The task is to find the share of Si replaced by Ge at which Si (diamond) has a lattice parameter a of 5.63 Å, within 0.01 Å, using PBEsol calculations in VASP. The calculations can only be run at a fixed set of settings: 0, 37.5, 50, 87.5 and 100 %.

A first calculation is made at 37.5 %. It returns 5.51 Å.

The value is below the target. With a single point the direction is unclear, so the next run is at 0 %, giving 5.44 Å.

Wrong direction, then. Trying 50 %, on the other side, gives 5.54 Å.

A straight line through the last two runs reaches the target at about 95 %. The nearest available setting is 100 %, which gives 5.67 Å.

A linear estimate puts the target at about 85 %. With 87.5 % as the closest available setting, the calculation returns 5.64 Å.

That meets the target within the tolerance, so no further runs are needed.